At which share of In replaced by Ga does the density of InSe (P-6m2) reach 5.346 g/cm³, within 0.020 g/cm³? Runs with rev-vdW-DF2 in VASP answer this. The available settings are 0, 12.5, 50, 87.5 and 100 %. No other setting can be run.

The search begins at 87.5 %, with a result of 5.029 g/cm³. Too low, but the direction is not yet clear from a single run. A second run at 100 % gives 4.957 g/cm³. Drawing a straight line through the last two results puts the target near 32 %. The run at 50 %, the nearest setting, gives 5.214 g/cm³. The last two runs, joined by a straight line, point to about 24 %. At 12.5 %, the nearest available setting, the result is 5.344 g/cm³. Since the result is within the tolerance, the search ends.